Selecting one of the crystals that contain rubidium by its effective electron mass

The aim is to find, among 10 crystals that contain rubidium, one with an effective electron mass of 0.21 mₑ ± 0.02 mₑ. Candidates are calculated one by one with PBE+D3(BJ) in VASP 6.6.1. The crystal structures were relaxed beforehand with PBEsol. Earlier calculations give the band gap for each candidate. These values are listed below.

```
candidate            band gap (eV)
CsRbCl2 (P4/mmm)               4.8
CsRbPb2Br6 (P4/mmm)            1.5
Rb3Ge3I6Br2Cl (Cm)             0.6
CsRbPb2Cl6 (P4/mmm)            1.9
CsRbPb2I6 (P4/mmm)             1.2
Rb2S3 (Cmc2_1)                 1.4
RbLiF2 (C2/c)                  6.5
CsRbPb2F6 (P4/mmm)             2.8
Rb3Ge3I6BrCl2 (Cm)             0.5
RbSeCF3 (P2_1/c)               3.7
```

Earlier results for crystals that contain rubidium show that those with a larger band gap mostly have a larger effective electron mass. This guides the choice.

First candidate: Rb3Ge3I6BrCl2. Result: 0.10 mₑ. The value is below the target, so we pick a larger band gap. CsRbPb2Br6 has 1.5 eV and gives 0.20 mₑ. This crystal is the one that was looked for.